I have 10 crystals with the rock-salt structure to choose from, and I want one with a lattice parameter a of 6.22 Å within 0.09 Å. I compute the lattice parameter a for one candidate at a time, with MS2 in GPAW. For every candidate I already have the mean atomic mass, given in this table.

```json
[
  {"candidate": "ZrC", "mean atomic mass (u)": 52},
  {"candidate": "PbTe", "mean atomic mass (u)": 167},
  {"candidate": "ScP", "mean atomic mass (u)": 38},
  {"candidate": "SrSe", "mean atomic mass (u)": 83},
  {"candidate": "CaTe", "mean atomic mass (u)": 84},
  {"candidate": "BN", "mean atomic mass (u)": 12},
  {"candidate": "GaN", "mean atomic mass (u)": 42},
  {"candidate": "ZrO", "mean atomic mass (u)": 54},
  {"candidate": "AlN", "mean atomic mass (u)": 20},
  {"candidate": "InN", "mean atomic mass (u)": 64}
]
```

Among crystals with the rock-salt structure, earlier results show that a higher mean atomic mass mostly goes with a larger lattice parameter a. I let this guide which candidate to try.

First I calculated ZrC, and the lattice parameter a is 4.69 Å.

The value is below the target. I therefore chose CaTe, with its higher mean atomic mass of 84 u, and got 6.37 Å.

Drawing a straight line through the two latest results suggests a mean atomic mass of roughly 81 u. The closest remaining crystal is SrSe, at 83 u, which yields 6.27 Å.

With this result, I have found the crystal I was looking for, after three runs.